### BN (Fmm2): volume per atom against biaxial strain in the (010) plane

The question is what biaxial strain in the (010) plane brings the volume per atom of BN (Fmm2) to 8.69 Å³, give or take 0.03 Å³. It is settled by LDA calculations in CP2K 2026.2. The available settings are -1.5, -0.75, 0, +0.75 and +1.5 %, and no others.

A first run is made at 0 %. It gives 8.84 Å³.

-0.75 % is tried next because the value so far is too high and stretching a crystal usually gives it more volume. The result is 8.70 Å³.

That meets the target of 8.69 Å³ within the tolerance, so no further runs are needed.